We search 11 crystals that contain zinc for a minimum direct gap of 0.952 eV, allowing 0.100 eV. One candidate at a time is calculated with WC in FLEUR MaX-R8.1. The geometries are those obtained by relaxing each crystal with PBE. The mean atomic mass of each candidate is already known and is listed below.

```
candidate           mean atomic mass (u)
KNaZn2F6 (Fm-3m)                   30.68
ZnSe (zinc blende)                 72.18
ZnS (zinc blende)                  48.72
ZnF2 (rutile)                      34.46
ZnS (wurtzite)                     48.72
MgZnTe2 (P3m1)                     86.22
Zn2TeSe (P-4m2)                    84.33
ZnAl2S4 (spinel)                   35.37
ZnO (zinc blende)                  40.69
CaZnF4 (P4/mmm)                    30.24
ZnBeO2 (P3m1)                      26.60
```

The choice of candidate rests on a trend from earlier results for crystals that contain zinc. Those with a higher mean atomic mass mostly show a smaller minimum direct gap. First comes ZnS (wurtzite), whose minimum direct gap is 1.913 eV. This is too high, so the next candidate has a higher mean atomic mass: ZnSe, at 72.18 u. It gives 0.983 eV. This crystal is the one sought, and the search ends.